**Selecting a crystal from the crystals that contain lanthanum by its minimum direct gap**

To find a crystal among 11 crystals that contain lanthanum with a minimum direct gap of 3.883 eV (within 0.080 eV), candidates were calculated one after another at the PBE level using VASP. The following table collects the mean nearest-neighbour distances of the candidates, which are known from earlier calculations.

```
candidate            mean nearest-neighbour distance (Å)
LaSc2In2N5 (R3m)                                   2.338
LaScSb2O6 (R3m)                                    2.048
LaLuTa2O8 (P2)                                     2.000
LaYTa2O8 (C2)                                      1.987
LaYNb2O8 (C2)                                      1.970
La4Y2O9 (C2/m)                                     2.328
LiLaTi2O6 (P4/mmm)                                 2.091
Cs2LiLaCl6 (P4/mmm)                                2.921
K2LaLuS4 (C2/m)                                    2.867
NaLaTeSe (R3m)                                     3.122
La5AlO9 (R3)                                       2.175
```

Earlier results for crystals that contain lanthanum show that those with a larger mean nearest-neighbour distance mostly have a smaller minimum direct gap. This guides the choice among the candidates.

Calculated first, LiLaTi2O6 has a minimum direct gap of 2.200 eV.

As the result is too low, LaYNb2O8 was taken next because of its smaller mean nearest-neighbour distance, 1.970 Å, and it gives 3.820 eV.

With this result, the search has found the crystal it was looking for, after two runs.